Identifying, among films that contain palladium, a crystal with a specified net spin moment per atom

Which of 11 films that contain palladium has a net spin moment per atom of 2.25 μB, to within 0.07 μB? To answer this, the net spin moment per atom is calculated with PBEsol in Quantum ESPRESSO 7.5 for one candidate at a time.

The candidates, together with their densities of states near the Fermi level from earlier calculations, are listed below.

| candidate | crystal structure | film | DOS within 0.2 eV of the Fermi level (states/eV per atom) |
|---|---|---|---|
| Ni5Pd2(100) | C2/m | 4.0 Å | 2.1 |
| Fe2CoPd(001) | Cmcm | 6.1 Å | 1.0 |
| Mn2Ni3Pd(100) | – | 8 Å, Mn at the surface | 0.9 |
| Co3Ag2Pd(11-20) | – | 8 Å, Pd at the surface | 1.1 |
| Ni3AuPd(100) | – | 7 Å, Au at the surface | 1.7 |
| Mn3AuPd2(010) | Cmmm | 12.0 Å | 0.6 |
| CoNi2Pd2(110) | I4mm | 5.6 Å | 1.6 |
| Ni2Pd(001) | C2/c | 8.4 Å | 1.7 |
| Pd3Pt2Ru(101) | – | 14 Å, Ru at the surface | 1.7 |
| Fe3Pd(110) | Fm-3m | 8.3 Å | 0.9 |
| Mn2PdPt(110) | Pmmm | 8.9 Å | 0.5 |

Earlier results for films that contain palladium show that those with a higher density of states near the Fermi level mostly have a smaller net spin moment per atom, and this guides the choice of candidates.

The first candidate is Ni3AuPd(100), for which the net spin moment per atom comes out as 0.50 μB.

To raise the result, the search moves to a lower density of states near the Fermi level, selecting Mn3AuPd2(010) (0.6 states/eV per atom). The value obtained is 2.17 μB.

A linear estimate from the last two results suggests a density of states near the Fermi level of roughly 0.5 states/eV per atom. Among the candidates left, Mn2PdPt(110) (0.5 states/eV per atom) is nearest, and its calculation yields 2.22 μB.

Accordingly, this is the crystal that was looked for, and no further candidates need be examined.